# Finding the biaxial strain in the (001) plane that gives HfTi2Ni2Si3 (Pm) a target density

This workflow looks for the biaxial strain in the (001) plane that brings the density of HfTi2Ni2Si3 (Pm) to 6.68 g/cm³, with a tolerance of 0.01 g/cm³. The calculations use PET-OMat-S in UPET. Calculations are possible at 0, +1, +2 and +3 %. Settings in between these values are not covered.

Starting at 0 %, the calculation returns 6.73 g/cm³. A result that is too high can be corrected with a known relation, namely that stretching a crystal usually lowers its density. Following it, the search continues at +2 %, which gives 6.63 g/cm³. From the last two runs, a linear estimate puts the target at about +1.0 %. The run is made at +1 %, the nearest available setting, and gives 6.68 g/cm³. With this result inside the tolerance, the workflow stops, having used three runs in total.